Searching among crystals that contain zirconium for a crystal with a chosen effective electron mass

The aim is to find which of 13 crystals that contain zirconium has an effective electron mass of 0.78 mₑ, within 0.03 mₑ, calculating one candidate at a time with PBEsol in CP2K 2026.2.

Earlier calculations already provide minimum direct gap for all candidates, summarised in this table.

```
candidate  structure  minimum direct gap (eV)
ZrHf2GeO8         Pm                     4.05
NaLaZr2O6     P4/mmm                     3.23
ZrHf2TiO8         Cm                     3.10
Zr2HfGeO8       Amm2                     2.52
ZrO2        fluorite                     3.84
ZrHfPb2O6       Amm2                     2.76
ZrHf3O8           Cm                     4.97
Mg2ZrHfO6       I4/m                     2.00
ZrHf3O8         P2/m                     3.72
BaSrZr2O6        R3m                     3.15
ZrHfSe2O2       Pmm2                     0.53
ZrHfO4         P-4m2                     4.35
ZrO2        I4_1/amd                     4.07
```

For crystals that contain zirconium, earlier results indicate that effective electron mass is mostly larger where minimum direct gap is larger. The search uses this to pick candidates.

The first candidate is ZrHfPb2O6, with an effective electron mass of 0.32 mₑ. The value lies below the target. A candidate with a larger minimum direct gap is needed. NaLaZr2O6, at 3.23 eV, gives 0.52 mₑ. From the last two results, a straight line points to a minimum direct gap of about 3.84 eV. Closest to that is ZrO2 (fluorite), with 3.84 eV, which gives 0.77 mₑ. The search is complete after three runs, since this crystal meets the target.